For Na3ClO (Pm-3m), the question was at which biaxial strain in the (001) plane its band gap would equal 3.835 eV, to within 0.010 eV. Runs with HSE06 in the unnamed code were made to answer it. Before these calculations, the structures had been relaxed using LDA. Runs were possible at -2, -1, 0, +1 and +2 % and at no intermediate or further settings.

The first run, at 0 %, gave 3.778 eV.

The value lay below the target, but one run did not indicate the direction of change. A second run at -1 % gave 3.831 eV. The result lay within the tolerance of the target, so the search for 3.835 eV was complete after two runs.